**Selecting from crystals that contain arsenic by volume per atom**

Among 14 crystals that contain arsenic, we look for one with a volume per atom of 12.0 Å³ within 0.4 Å³. LDA calculations in CP2K 2026.2 handle one candidate after the other.

The table below lists the mean atomic mass of each candidate, which is already known.

\begin{tabular}{lrr}
\hline
candidate & structure & mean atomic mass (u) \\
\hline
AlBAs2 & C2/m & 46.9 \\
Ga3BAs3N & Cm & 57.3 \\
Mg2Ge2AsP3 & C2 & 45.2 \\
Al4GaIn3As8 & Amm2 & 70.1 \\
PbAs & WC type & 141.1 \\
Al2Ga3SbAs4 & R3m & 68.5 \\
AlInAs2 & R3m & 72.9 \\
Al2Ga5Sb4As3 & R3m & 79.6 \\
CaFe2As2 & I4/mmm & 60.3 \\
MgAs2O6 & C2/m & 30.0 \\
Al4GaAs5 & Imm2 & 55.2 \\
Ga2In4Sb3AsP2 & P1 & 91.7 \\
Al4SbAs3 & Pm-3m & 56.8 \\
InAs & C2/m & 94.9 \\
\hline
\end{tabular}

Among crystals that contain arsenic, a higher mean atomic mass mostly goes with a larger volume per atom, according to earlier results. The search uses this to pick candidates.

Al4SbAs3 comes first and gives a volume per atom of 19.0 Å³. That is too high, so the next candidate has a lower mean atomic mass: MgAs2O6, at 30.0 u. It gives 11.9 Å³. This crystal reaches the target of 12.0 Å³ within the tolerance, and the search stops.